Which share of Al replaced by Ga gives AlAs (zinc blende) a density of 5.176 g/cm³, within 0.080 g/cm³, is determined here by calculations with PBEsol in GPAW. Runs could be performed at 0, 25, 50, 75 and 100 % and at no other settings.

The search begins at 50 %, which gives 4.450 g/cm³. This is too low, and one run does not show which way to go, so a second run is made at 100 %. It gives 5.215 g/cm³. The result falls within the tolerance, which concluded the search.